Target: a density of 6.50 g/cm³ (tolerance 0.02 g/cm³) for CaHfAl2O6 (R32), adjusted through the pressure. Method: PBEsol, GPAW 26.7.0. Within this data set, the setting takes the values 0, 3, 6, 9 and 12 GPa only.

The first run, at 0 GPa, gives 6.22 g/cm³. The value obtained so far is too low, and pressure raises the density. The search therefore moved to 6 GPa, where the result is 6.41 g/cm³. Drawing a straight line through the last two points places the target at about 8.8 GPa. The run at 9 GPa, the nearest available setting, gives 6.49 g/cm³. The deviation from the target of 6.50 g/cm³ is within the tolerance, and the search ends after three runs.